**Shear strain between [1-100] and [11-20] as a control on the mean nearest-neighbour distance of TiCuSn (P6_3mc)**

We ask at which shear strain between [1-100] and [11-20] the mean nearest-neighbour distance of TiCuSn (P6_3mc) reaches 2.6162 Å, within 0.0020 Å, and answer this with MACE-MPA-0 calculations in MACE. Calculations are available only at the following settings: 0, +1.5, +3 and +4.5 %.

The first run, at +4.5 %, gives 2.5974 Å. A value that is too low at the very end of the range leaves only one direction open. The search accordingly moves to +3 %, where the result is 2.6089 Å.

From a linear estimate based on the last two runs, the target should lie near +2.0 %. A run at the nearest available setting, +1.5 %, gives 2.6207 Å. The settings +1.5 % and +3 % are neighbours in the available range, and the target of 2.6162 Å lies between their results, yet neither result falls within the tolerance. The closest is +1.5 %, with 2.6207 Å. A straight line between the two results would reach the target at about +2.1 %.